Let us ask at what biaxial strain in the (0001) plane the in-plane stress of CdSe (wurtzite) equals 1.801 GPa, allowing a tolerance of 0.200 GPa. The answer comes from calculations with PBE, made in CP2K 2026.2. Only a discrete set of settings can be examined here, namely -2.4, -1.2, +1.2 and +2.4 %.

Starting at −2.4 %, we find −1.941 GPa.

It helps here to recall that more stretching needs more tensile stress. The value obtained so far is too low, so the next run uses −1.2 %, on the side this indicates, and yields −0.952 GPa.

A straight line through the last two runs reaches the target at about +2.1 %. The nearest setting available is +2.4 %, which gives 1.738 GPa.

This lies within the tolerance of the target, so the search ends after three runs.